## Screening crystals of space group P-62m for a target quasiparticle mass enhancement

Which of 10 crystals of space group P-62m has a quasiparticle mass enhancement within 0.010 of 1.290? Candidates are calculated one by one with PBEsol+DMFT in w2dynamics. All structures had previously been relaxed with r2SCAN. The DMFT results are for the paramagnetic state at 600 K. For each candidate, the maximum lasting d-shell moment from earlier calculations is given below.

| candidate | max. lasting moment of a d shell (μB) |
|---|---|
| Zr6In2Ni | 0.0 |
| Zr6NiSn2 | 0.0 |
| Ti2Si | 0.1 |
| TiCoSi | 0.2 |
| Mo2Si | 0.1 |
| Zr6NiGe2 | 0.0 |
| VO | 1.4 |
| TiIrSi | 0.1 |
| Zr3Ti3SiGe2 | 0.1 |
| ZrTi5O6 | 0.0 |

For crystals of space group P-62m, earlier results link a larger maximum lasting d-shell moment with a larger quasiparticle mass enhancement in most cases. Candidates are picked on that basis.

1. Starting with VO, the result is 2.500.
2. Since the value is above the target, a crystal with a smaller maximum lasting d-shell moment is chosen next. This is Ti2Si (0.1 μB), which gives 1.192.
3. On a linear estimate, the target corresponds to a maximum lasting d-shell moment of about 0.2 μB. Among the candidates not yet tried, TiCoSi is closest with 0.2 μB. Its result is 1.292.

With this result the target of 1.290 is met, and the search stops after three runs.